Adjustment of biaxial strain in the (0001) plane to obtain a given volume per atom in CuRhO2 (R-3m)

Calculations with PBEsol in VASP are used to identify the biaxial strain in the (0001) plane that brings the volume per atom of CuRhO2 (R-3m) to 11.312 Å³, within 0.030 Å³. Calculations can be performed only at the following settings: -1.5, 0, +1.5 and +3 %.

The search begins at 0 %, where the result is 11.533 Å³.

It is known that stretching a crystal usually gives it more volume. As the value at this stage is too high, the search proceeds to -1.5 %, which gives 11.327 Å³. The result is therefore close enough to the target of 11.312 Å³, and the search ends after two runs.